### Thickness of a film with (110) faces needed to reach a target minimum direct gap for Mg2C (antifluorite)

Goal: find the thickness of a film with (110) faces at which Mg2C (antifluorite) has a minimum direct gap of 1.211 eV within 0.050 eV, using TASK calculations in VASP. All crystal structures had been relaxed with r2SCAN before these calculations. Runs are possible only at 3.8, 7.7, 11.5 and 15.3 Å.

Starting at 15.3 Å yields 1.314 eV. Starting from an extreme setting gave a value that was too high. That leaves settings on one side only, and 7.7 Å comes next, with a result of 0.927 eV. Between 7.7 Å and 15.3 Å the target is crossed. A run at 11.5 Å, in between, gives 1.182 eV. This falls within the tolerance, so the search for 1.211 eV ends with three runs.